**Finding the biaxial strain in the (001) plane that gives HfWO5 (Pmm2) a set effective electron mass**

Using VASP with r2SCAN, we change the biaxial strain in the (001) plane for HfWO5 (Pmm2) until its effective electron mass lies within 0.010 mₑ of 0.756 mₑ. You can run the calculation at -1, 0, +1 and +2 %, but at no other setting.

At 0 %, the first result is 0.929 mₑ.

That is too high, and one run does not show which way to go, so a second run follows at +1 %: 0.848 mₑ.

A linear estimate based on the last two runs gives about +2.1 %. The closest setting available is +2 %, with 0.756 mₑ.

The result is close enough to 0.756 mₑ, and the search ends here.